Among 10 films with (010) faces, one with a work function of 4.342 eV, within 0.060 eV, was sought. Candidates were calculated one after another with PBEsol in GPAW 26.7.0.

The mean nearest-neighbour distance of each candidate was known from earlier calculations and is listed below.

```
candidate     crystal structure                    film  mean nearest-neighbour distance (Å)
NaHfGa8(010)               C2/m                   6.7 Å                                2.680
Pt2Se3S(010)                 Cm                   7.4 Å                                2.380
Ba2SiGe(010)                  –  8 Å, Si at the surface                                2.928
NiCu5(010)                 C2/m                  15.1 Å                                2.477
Hf2TaC3(010)               Immm                   9.1 Å                                2.208
ZrP2(010)                  Pnma                   3.5 Å                                2.333
VWSi4(010)                 Cmmm                   7.8 Å                                2.506
Ti2SiGe(010)              P-6m2                   5.2 Å                                2.512
Si6Ge3C(010)                 Cm                   5.6 Å                                2.197
FeNiB2(010)              P2_1/m                   6.0 Å                                1.918
```

For films with (010) faces, earlier results indicated that the work function was mostly smaller when the mean nearest-neighbour distance was larger. Candidates were picked on that basis.

1. Candidate 1, Ba2SiGe(010), gave a work function of 3.112 eV.
2. Too low. A smaller mean nearest-neighbour distance was sought, and NiCu5(010), at 2.477 Å, gave 4.513 eV.
3. From the last two points, a straight line gave about 2.532 Å for the mean nearest-neighbour distance at the target. Ti2SiGe(010), with 2.512 Å, was nearest among those left and gave 3.876 eV.
4. Since the value fell short of the target, VWSi4(010) was chosen for its smaller mean nearest-neighbour distance of 2.506 Å. Its result was 4.342 eV.

This was the crystal sought, and the search for 4.342 eV ended after four runs.